**Finding a crystal with a target band gap among crystals that contain selenium**

We search among 11 crystals that contain selenium for a crystal with a band gap of 1.178 eV, within 0.050 eV. We calculate the band gap for one candidate at a time with PBE+D4 in VASP 6.6.1.

Earlier calculations give the following values of formation energy for the candidates.

| candidate | structure | formation energy (eV/atom) |
|---|---|---|
| Al2SeS | P3m1 | -0.781 |
| Bi2Se3 | R-3m | -0.405 |
| Bi2Sb4Te5Se | P3m1 | -0.156 |
| ZnSe | P4/nmm | -0.507 |
| Zn3SeS2 | C222 | -0.670 |
| ZnSe | NiAs type | -0.418 |
| GaAuTeSe | P4/mmm | -0.181 |
| GaInSe2 | R3m | -0.481 |
| ZnCdSe2 | R3m | -0.589 |
| AlGaIn2Se6 | P-6m2 | -0.458 |
| Hg3SeS2 | C2 | -0.192 |

The choice of candidates follows a trend seen in earlier results for crystals that contain selenium. In these, a higher formation energy usually comes with a smaller band gap. The search begins with AlGaIn2Se6, which yields 0.000 eV. Since the result is too low, the next candidate has a lower formation energy. Al2SeS (-0.781 eV/atom) gives 1.195 eV. This crystal fulfils the criterion, which concludes the search.